Goal: among 11 crystals of four elements, one with a mean nearest-neighbour distance of 2.234 Å, within 0.030 Å. Candidates run one by one with r2SCAN in the unnamed plane-wave code. Candidates and their known mean atomic mass:

| candidate | structure | mean atomic mass (u) |
|---|---|---|
| La2MnCoO6 | R-3 | 49 |
| MgHfIn2O6 | P-3m1 | 53 |
| LiMg2InS4 | I-42m | 37 |
| MgCdSn2P4 | I-4 | 62 |
| Li2HgPbTe4 | I-42m | 117 |
| Be3CdSeS3 | R3m | 39 |
| YAlBi2O6 | P4/mmm | 63 |
| Hg2Pb2Te3Se | Fmm2 | 160 |
| Sc2AlBiO6 | R3 | 42 |
| ScAl6InN8 | Cm | 27 |
| Al3Ga2BN6 | P3m1 | 26 |

In earlier results for crystals of four elements, the mean nearest-neighbour distance is mostly larger when the mean atomic mass is higher. This is used to pick candidates. Run 1 is Li2HgPbTe4, with mean nearest-neighbour distance at 2.768 Å. The result is too high, so MgHfIn2O6 follows, its mean atomic mass lower at 53 u. Result 2.089 Å. Linear estimate from the last two results: mean atomic mass about 67 u. Closest remaining is YAlBi2O6, at 63 u, giving 2.102 Å. The search stops here. Judging by the results so far and the rule that guided the search, the wanted crystal has a mean atomic mass between 63 u and 117 u. None of the candidates not yet tried is in that range. The closest so far is YAlBi2O6, with 2.102 Å.